Using rev-vdW-DF2 in VASP, runs at several settings of shear strain between [11-20] and [1-100] are made until the mean nearest-neighbour distance of CdGe2I6 (P-3m1) lies within 0.0004 Å of 3.0075 Å. The setting must be one of 0, +0.75, +1.5 and +2.25 %, as no other runs are possible.

The first run, at 0 %, gives 3.0159 Å. Result of the first run: too high, at an extreme setting. That leaves the settings on one side only. Next: +0.75 %, which gives 3.0128 Å. Next comes +2.25 %, the available setting nearest to +2.03 %, where a straight line through the last two runs reaches the target. It gives 3.0074 Å. At +2.25 % the result is 3.0074 Å, which meets the target of 3.0075 Å. That took three runs in all.